We want the biaxial strain in the (001) plane that brings the mean nearest-neighbour distance of HfGeO4 (I4_1/a) to 1.816 Å. A deviation of up to 0.003 Å is accepted. The runs use PET-OMAD-S+D3(BJ), in UPET 0.3.1. Bear in mind that the runs are limited to -3, -1.5, 0, +1.5 and +3 %.

At 0 %, the starting point, the value is 1.831 Å.
So far the value is too high. Since stretching a crystal usually moves its atoms apart, the search moves to -3 %. The result is 1.804 Å.
From the last two runs, a linear estimate gives roughly -1.7 %. The closest setting we can use is -1.5 %. There the value is 1.817 Å.
The result falls within the tolerance. No further runs are needed.